## The ionisation energy of films that contain nitrogen and the search for a target value

For a set of 11 films that contain nitrogen, the task is to find one with an ionisation energy of 6.0 eV, within 0.1 eV. Candidates are calculated one by one with optB88-vdW in CP2K 2026.2. Before these calculations, the structures were relaxed with a different method, PBE.

The table below lists the band gap of every candidate, taken from earlier calculations.

```
candidate         crystal structure    film  band gap (eV)
Ga2PN(11-20)                   P3m1   7.1 Å           0.97
Sc5InN6(010)                   C2/m  14.5 Å           0.56
Sc3InN4(11-20)                 R-3m   8.1 Å           0.54
B2PN(11-20)                     R3m   5.8 Å           1.30
AlGaB2N4(11-20)                P3m1   4.3 Å           1.50
HfAlN2F(11-20)                P-6m2   8.3 Å           0.43
ZnGeN2(100)                  Pna2_1   8.3 Å           1.09
Sc4AlInN6(010)                 Pmmn   9.4 Å           1.12
AlGaIn2N4(11-20)               P3m1   8.4 Å           0.73
ScN(110)                  rock salt   9.6 Å           0.54
Si3N4(0001)                  P6_3/m   7.3 Å           1.87
```

Among films that contain nitrogen, a larger band gap has mostly come with a higher ionisation energy in earlier results. The search used this to decide which candidate to try. Starting with Sc4AlInN6(010), the calculated ionisation energy is 3.8 eV. The value lies below the target. The next candidate, Si3N4(0001), has a larger band gap of 1.87 eV and gives 6.0 eV. The search stopped here, since this crystal gives the required value within the tolerance.